At which biaxial strain in the (0001) plane does the density of C (P6_3/mmc) reach 3.56 g/cm³, within 0.01 g/cm³? Calculations with PBE in ABINIT 10.8.3 answer this. Only the values -0.8, 0, +0.8 and +1.6 % can be sampled in the calculations.

We start at 0 %. The result is 3.50 g/cm³.

The last value was too low. It is known that stretching a crystal usually lowers its density. This points to -0.8 % as the next setting. The run gave 3.56 g/cm³.

This is within the tolerance of the target. The search ends here.